## Screening crystals that contain nickel for maximum zone-centre phonon frequency without LO shift

This entry seeks, among 14 crystals that contain nickel, one with a maximum zone-centre phonon frequency without LO shift of 219 cm⁻¹, within 20 cm⁻¹. The maximum zone-centre phonon frequency without LO shift is calculated for one candidate at a time with LDA in CP2K. Each candidate's mean atomic mass, known beforehand, is given in the following table.

| candidate | mean atomic mass (u) |
|---|---|
| Ni2AsP (P-6m2) | 55.8 |
| Al2Ni (CdI2 type) | 37.6 |
| NiSn (Pnma) | 88.7 |
| CoNiSi4 (P4/mmm) | 38.3 |
| NiSbTe4 (P2/m) | 115.1 |
| NiCu (P4/mmm) | 61.1 |
| Ni2HN (P-4m2) | 33.1 |
| AlNiCu (P3m1) | 49.7 |
| ZnNiSn2 (P-3m1) | 90.4 |
| Al3Ni2Ag (P2/m) | 51.0 |
| CdNiO4 (Imma) | 39.2 |
| FeNi (P4/mmm) | 57.3 |
| NiSb (NiAs type) | 90.2 |
| NiGe2 (fluorite) | 68.0 |

In earlier results for crystals that contain nickel, crystals whose mean atomic mass is higher mostly had a lower maximum zone-centre phonon frequency without LO shift. The search follows this rule within the family. A first calculation, for CoNiSi4, yields 442 cm⁻¹. Since the result exceeds the target, Ni2AsP follows, its mean atomic mass being higher at 55.8 u. The result is 326 cm⁻¹. A straight line through the last two results puts the target at a mean atomic mass of about 71.9 u. Of the remaining candidates, NiGe2 comes nearest (68.0 u) and gives 206 cm⁻¹. The search ends here, since this crystal meets the target of 219 cm⁻¹.